Using WC in SIESTA 5.4.2, I vary the pressure until the mean nearest-neighbour distance of RbNaO (P4/nmm) is 2.324 Å to within 0.003 Å. My runs have to be done at one of 0, 1.5, 3 and 6 GPa.

The first run, at 6 GPa, gives 2.295 Å.

Result is too low. From physics, pressure usually brings the atoms closer together. Next I ran 3 GPa, and it gave 2.319 Å.

Right direction, not far enough. Next is 1.5 GPa, further on, which gives 2.332 Å.

Neither 1.5 GPa nor 3 GPa gets within tolerance of the target, although 2.324 Å lies between their results and they are adjacent settings. I note 3 GPa as the closest, with 2.319 Å. A straight line through both results crosses 2.324 Å at about 2.4 GPa.